### Crystals that contain antimony screened for a target effective hole mass

Among 10 crystals that contain antimony, one with an effective hole mass of 2.092 mₑ to within 0.080 mₑ was sought. Candidates were calculated one at a time with revTPSS in VASP 6.6.1. Structural relaxation had been carried out separately with r2SCAN, prior to the calculations reported here. The band gap of each candidate, known from earlier calculations, is listed in the following table.

| candidate | structure | band gap (eV) |
|---|---|---|
| CsSb | P2_1/c | 0.70 |
| NaSb | P2_1/c | 0.51 |
| KSb | P2_1/c | 0.80 |
| CdSbO3 | R3 | 1.32 |
| Sc2Hg3Sb4 | P-43m | 0.40 |
| AlIn2SbP2 | I-4m2 | 0.51 |
| Na3SbO4 | I-43m | 2.42 |
| Al7Sb2As2P3 | R3m | 0.34 |
| Al3SbAs2 | I-4m2 | 1.18 |
| Cd2BiSbO6 | R3 | 1.79 |

Earlier results for crystals that contain antimony show that those with a larger band gap mostly have a larger effective hole mass. This trend guided the choice of candidates. The first candidate is Al3SbAs2, with a calculated effective hole mass of 0.234 mₑ. Since the value falls short, a candidate with a larger band gap comes next. That is Na3SbO4 (2.42 eV), which gives 2.203 mₑ. The value lies above the target. The search therefore moves to Cd2BiSbO6, whose band gap of 1.79 eV is smaller, and obtains 2.097 mₑ. The search thus ends with this crystal, which meets the target within the tolerance.